**In-plane stress of Ti3VSi2Ge2 (Pmmm) as a function of biaxial strain in the (001) plane**

Search over biaxial strain in the (001) plane for Ti3VSi2Ge2 (Pmmm). Goal: in-plane stress = -2.36 GPa within 0.20 GPa. Runs: r2SCAN, the unnamed code. Runs are available only at -1.6, -0.8, +0.8 and +1.6 %.

The first calculation, at +1.6 %, gives 2.42 GPa. The result is too high, and more stretching needs more tensile stress. That points to +0.8 %, which was run next and gives 1.23 GPa. Estimate by straight line: -1.61 %. Next run at -1.6 %: -2.30 GPa. This is within the tolerance around the target of -2.36 GPa, so the search ends here after three runs.